We want to find the biaxial strain in the (100) plane at which W3MoTe4Se4 (Cm) has a band gap of 0.535 eV, to within 0.007 eV. The calculations use LDA in VASP. For the structures, we relied on a prior relaxation with PBE+D3(BJ). Keep in mind that the runs are limited to -0.8, 0, +0.8 and +1.6 %.

We start at -0.8 % and get 0.619 eV. We started at the edge of the range and landed too high. From here the search can only go one way, so we try 0 %. This gives 0.582 eV. The last two runs, joined by a straight line, point to roughly +1.02 %. We take +0.8 %, the nearest option, which gives 0.540 eV. This lands close enough to 0.535 eV, and we stop.